On the biaxial strain in the plane normal to [001] required for a chosen band gap in PbO (P4/nmm)

This study identifies, by calculation, the biaxial strain in the plane normal to [001] required for the band gap of PbO (P4/nmm) to equal 1.44 eV within 0.01 eV. All runs use PBE+D3(BJ) as implemented in the unnamed code. The settings considered here are limited to 0, +0.6, +1.2, +1.8, +2.4 and +3 %.

A first run is performed at 0 % and gives 1.27 eV. The starting setting lay at the end of the available range and produced a value that was too low. Only settings on one side are thus admissible, and +1.2 %, tested next, gives 1.34 eV. A straight line through the last two runs reaches the target at approximately +2.91 %. The nearest available setting, +3 %, gives 1.43 eV. As this matches 1.44 eV within the tolerance, the procedure is complete after three runs.

For reference, the complete set of runs is given below in order of execution.

```
strain (%)  band gap (eV)
0                    1.27
1.2                  1.34
3                    1.43
```